Which of 10 crystals that contain lithium has a minimum direct gap of 0.73 eV, within 0.10 eV? The minimum direct gap is calculated for one candidate at a time, with WC in ABINIT. All calculations were performed on structures previously relaxed with PBE. For all candidates, the mean atomic mass is known beforehand. The values are listed below.

| candidate | structure | mean atomic mass (u) |
|---|---|---|
| Li2HIO | Pnma | 32 |
| LiPSe2 | Cc | 49 |
| Na3Li3Sb2 | P3m1 | 42 |
| Li5Br4Cl | I4/mmm | 39 |
| LiNbO3 | R3c | 30 |
| LiAuO | Fddd | 73 |
| LiNbS3 | R3c | 39 |
| Li4PbSe2I2 | P4/mmm | 72 |
| LiNbSe3 | R3c | 67 |
| LiNbO3 | R-3c | 30 |

A trend known from earlier results for crystals that contain lithium was used: a higher mean atomic mass mostly goes with a smaller minimum direct gap.

The first candidate is LiNbS3, and its minimum direct gap comes out as 0.97 eV.

Since the value is too high, a candidate with a higher mean atomic mass is chosen. LiPSe2 (49 u) gives 0.90 eV.

The straight line through the two latest results indicates a mean atomic mass of about 73 u. Among those left, LiAuO, at 73 u, is nearest. It yields 0.69 eV.

The target 0.73 eV is thereby met, so this crystal was taken as the one looked for.